At which biaxial strain in the (0001) plane does the minimum direct gap of ZnHgS2 (P3m1) come to 0.36 eV, within 0.01 eV? This is answered with calculations in VASP, using PBEsol. The available settings are limited to -3.6, -2.4, -1.2 and 0 %.

The first setting tried is 0 %. The calculation gives 0.39 eV.

With the starting setting at the edge of what is available and its result above the target, the search can only proceed in one direction. It moves to −1.2 %, where the calculation returns 0.36 eV.

That meets the target of 0.36 eV. No further runs are needed.